Here we have 11 crystals that contain titanium, and we want the one whose transverse speed of sound is 2.211 km/s, give or take 0.060 km/s. The transverse speed of sound of each candidate gets calculated with PET-OMat-S in UPET 0.3.1, one after the other. For every candidate, we already know the mean atomic mass, listed here:

```
candidate	mean atomic mass (u)
Hf3TiNb2N6 (P-3m1)	71
HfTiSi3Ge (C2)	64
Ti4PdPt3Ge4 (P-43m)	98
TiAl6W (P4/mmm)	49
TiAl2Pt (Heusler)	74
Ti4Al2BiSb (Pmm2)	72
TiTa5C3N3 (Imm2)	86
TiNi6Ir2Si3 (Pm)	72
TiAgPt2 (P4/mmm)	136
HfTiN2 (P2/m)	64
TiNiPt (Imm2)	101
```

Earlier results for crystals that contain titanium show that those with a higher mean atomic mass mostly have a lower transverse speed of sound, so we use that to choose.

The first candidate is HfTiN2, and it gives 3.808 km/s.

The value is too high. A crystal with a higher mean atomic mass is taken next, Ti4PdPt3Ge4 (98 u), and gives 2.475 km/s.

Drawing a straight line through these two points, the target falls near a mean atomic mass of 105 u. Closest among the remaining crystals is TiNiPt (101 u), which gives 2.261 km/s.

So the search is over, since this crystal is the one being looked for.